# Finding a target formation energy among crystals that contain aluminium

Which of 11 crystals that contain aluminium has a formation energy of -0.76 eV/atom, within 0.08 eV/atom? We calculate the formation energy one candidate at a time with r2SCAN in the unnamed plane-wave code. From earlier calculations we already know the mean nearest-neighbour distance of every candidate. The table collects these values.

```
candidate	structure	mean nearest-neighbour distance (Å)
Zn3Al2SnO8	Cm	1.92
Al2GaIn2As5	R3m	2.49
Nb2AlC	P6_3/mmc	2.36
Al3W2	I4/mmm	2.64
Ta3AlRu2	P4/mmm	2.75
Al3AuAs2Se2	P-4m2	2.46
Al5GaAs3P3	P3m1	2.40
Na4AlGaNi2F14	C2/m	1.95
Al3AgAs2Se2	P-4m2	2.46
AlAsN2	P3m1	1.90
Zr3Al3Cu2Rh	P-62m	2.60
```

Earlier results on crystals that contain aluminium guide the search. In that group, crystals whose mean nearest-neighbour distance is larger mostly have a higher formation energy.

We start with Al2GaIn2As5, which gives -0.47 eV/atom. That is too high, so we take a crystal with a smaller mean nearest-neighbour distance: Nb2AlC, with 2.36 Å. It gives -0.63 eV/atom. The result exceeds the target. Next comes Na4AlGaNi2F14, whose mean nearest-neighbour distance is smaller at 1.95 Å, and it yields -2.97 eV/atom. To meet the target of -0.76 eV/atom, the wanted crystal should have a mean nearest-neighbour distance between 1.95 Å and 2.36 Å, as the rule and the results so far indicate. No candidate that remains untried lies there. The search ends with Nb2AlC nearest, at -0.63 eV/atom.